Task: find which of 15 crystals of space group R3m has a mean nearest-neighbour distance of 2.31 Å within 0.03 Å, calculating the mean nearest-neighbour distance with MACE-MPA-0 in MACE 0.3.16 for one candidate at a time.

Each candidate's mean atomic mass is known beforehand and given below.

| candidate | mean atomic mass (u) |
|---|---|
| CdSnP2 | 73.27 |
| LiInAsCl | 58.03 |
| Zn2TeSe | 84.33 |
| Ge4SeS3 | 58.21 |
| Al3CuAg | 50.47 |
| MgZn2CdO4 | 41.43 |
| CdGeTeSe | 97.90 |
| AlBiO3 | 56.79 |
| CrAgS2 | 56.00 |
| Al5Sb2As3 | 60.32 |
| In5Sb3AsP | 104.53 |
| ZrHf4C4O | 86.92 |
| ZrAlAg2BO6 | 40.07 |
| Al4SbAs2N | 49.19 |
| CdGeN2 | 53.26 |

Earlier results for crystals of space group R3m show that those with a higher mean atomic mass mostly have a larger mean nearest-neighbour distance. This guides the choice.

First: CdGeTeSe, giving 2.81 Å.

Too high. Next is Al5Sb2As3, whose mean atomic mass is lower (60.32 u). Result: 2.51 Å.

To come down, the search turns to a lower mean atomic mass: Al4SbAs2N (mean atomic mass 49.19 u) yields 2.29 Å.

So this crystal is the one sought.